**Matching a prescribed maximum zone-centre phonon frequency without LO shift within crystals that contain selenium**

Among 14 crystals that contain selenium, one with a maximum zone-centre phonon frequency without LO shift of 278 cm⁻¹ within 10 cm⁻¹ is sought. Candidates are calculated one after another using MACE-MPA-0 in MACE. From earlier calculations, the candidates have the following values of mean nearest-neighbour distance.

| candidate | structure | mean nearest-neighbour distance (Å) |
|---|---|---|
| HfTi3Se8 | C2/m | 2.543 |
| Zn5Te2SeS2 | R3m | 2.466 |
| Zr2Hf2SeS7 | Cm | 2.564 |
| Hf3Nb2Se10 | I4/mmm | 2.802 |
| CdCu2GeSe2S2 | C2 | 2.365 |
| ZnAg2SiSe2S2 | C2 | 2.330 |
| La8Se3S3N4 | Pm | 2.590 |
| Mg8Te3Se2S3 | Pm | 2.579 |
| CdCu2SiSeS3 | Cm | 2.276 |
| Li3SeS2 | P4/mmm | 2.675 |
| KTi2BiSe6 | P4/mmm | 2.703 |
| MgZn2Te2Se | Cm | 2.609 |
| Ga2SeO2 | I4/mmm | 2.214 |
| MgZn3Se4 | Pm | 2.500 |

Among crystals that contain selenium, a larger mean nearest-neighbour distance has in earlier results mostly gone together with a lower maximum zone-centre phonon frequency without LO shift, and the selection follows this relation.

For the first candidate, ZnAg2SiSe2S2, the calculation gives 449 cm⁻¹.

As the result exceeds the target, the next candidate has a larger mean nearest-neighbour distance. This is Zr2Hf2SeS7, at 2.564 Å, which gives 313 cm⁻¹.

The last two results, taken on a straight line, point to a mean nearest-neighbour distance of about 2.624 Å. The closest remaining crystal, MgZn2Te2Se with 2.609 Å, gives 277 cm⁻¹.

The result matches the target of 278 cm⁻¹ within the tolerance, so this is the crystal that was looked for.